## Finding a target maximum zone-centre phonon frequency without LO shift among crystals of four elements

We look for a crystal with a maximum zone-centre phonon frequency without LO shift of 230.03 cm⁻¹ within 20.00 cm⁻¹ among 13 crystals of four elements. Each candidate gets its own r2SCAN calculation in the unnamed code.

From earlier calculations we already know the volume per atom of every candidate. The table collects these values.

| candidate | structure | volume per atom (Å³) |
|---|---|---|
| Al2Ga3InAs6 | P31m | 23.668 |
| AlGa3InAs5 | R3m | 23.897 |
| TiNbRhMo | F-43m | 15.663 |
| V2WCN2 | P3m1 | 9.239 |
| AlGa2InP4 | P3m1 | 21.648 |
| ZrTiCo2P2 | P-4m2 | 14.272 |
| YGaCO | P6_3mc | 13.665 |
| SiGe2PbO8 | Pmmm | 10.164 |
| LuYAl2O6 | Imm2 | 10.017 |
| TaPb2BiO6 | I4/m | 14.975 |
| YAlGa4N6 | Cm | 12.150 |
| NaSc2AgTe4 | P4/mmm | 26.660 |
| NbWSiC | P3m1 | 13.203 |

For crystals of four elements, earlier results link a larger volume per atom mostly to a lower maximum zone-centre phonon frequency without LO shift. We pick candidates with this in mind. We start with SiGe2PbO8, which gives 895.22 cm⁻¹. The value lies above the target, so the next candidate has a larger volume per atom: NaSc2AgTe4 at 26.660 Å³, giving 236.99 cm⁻¹. The result satisfies the target 230.03 cm⁻¹, so the search ends here. It takes two runs.